For InBi2SbTe6 (R3m), the strain normal to the plane depends on the biaxial strain in the (0001) plane. Using PBE+D3(BJ) in VASP, we search for the biaxial strain in the (0001) plane that gives 2.01 %, within 0.30 %. Consider only -2.4, -1.2, +1.2 and +2.4 %, since runs at any other setting are not possible here.

A first calculation at −2.4 % gives 2.71 %.

With the value too high, the next setting is chosen on the side indicated by the fact that a crystal that is stretched in a plane usually gets thinner across it. This is −1.2 %, and the result is 1.37 %.

The settings −2.4 % and −1.2 % are neighbours, and the target 2.01 % lies between their results, but neither result is within the tolerance. The closer of the two is −1.2 %, with 1.37 %. Linear interpolation between the two results reaches the target at about −1.8 %.